Search for the thickness of a film with (001) faces that gives Mg2ZnO3 (Immm) the wanted electron affinity

Using SIESTA with PW91, a series of runs for Mg2ZnO3 (Immm) was made to locate the thickness of a film with (001) faces that gives an electron affinity of 2.634 eV to within 0.020 eV. Runs are restricted to 4.5, 9.1, 13.6 and 18.1 Å.

A value of 3.206 eV is obtained in the first run, at 4.5 Å.
The first run was made at one end of the available range, and its result was too high. Only settings on one side of it therefore remain, and the next run uses 9.1 Å, which gives 2.723 eV.
Since the previous step helped but fell short, 13.6 Å is tried next and gives 2.627 eV.
Since this is within the tolerance, no further runs are needed, and the search is complete after three runs.

Below, the complete set of runs described in this section is given in the sequence in which they were made.

```json
[
  {"thickness (Å)": 4.5, "electron affinity (eV)": 3.206},
  {"thickness (Å)": 9.1, "electron affinity (eV)": 2.723},
  {"thickness (Å)": 13.6, "electron affinity (eV)": 2.627}
]
```